The Fermi velocity of 12 crystals that contain sodium is not yet known. One with 9.535 ×10⁵ m/s, within 0.200 ×10⁵ m/s, is wanted. They are calculated one at a time with r2SCAN in GPAW 26.7.0.

Earlier calculations provide the mean nearest-neighbour distance of every candidate. The table shows them.

| candidate | mean nearest-neighbour distance (Å) |
|---|---|
| Na2AuSn (F-43m) | 3.03 |
| NaS (CsCl type) | 2.92 |
| NaLi2Pb (Heusler) | 3.03 |
| NaZn2 (P6/mmm) | 2.78 |
| NaCd (CsCl type) | 3.21 |
| NaTaAs2 (R-3m) | 2.71 |
| NaHg2 (P6/mmm) | 3.06 |
| NaAuHg (P-6m2) | 2.95 |
| NaTaP2 (R-3m) | 2.63 |
| NaHgF2 (R-3m) | 2.26 |
| NaPb (R-3m) | 3.36 |
| NaPb (CsCl type) | 3.29 |

Earlier results on crystals that contain sodium give a trend. Where the mean nearest-neighbour distance is larger, the Fermi velocity is mostly higher. The choice of candidate follows it.

1. The search starts with NaCd, whose Fermi velocity is 10.308 ×10⁵ m/s.
2. That is too high. The next candidate has a smaller mean nearest-neighbour distance. It is NaHg2, at 3.06 Å, and it gives 9.729 ×10⁵ m/s.

This crystal meets the target of 9.535 ×10⁵ m/s. The search stops here.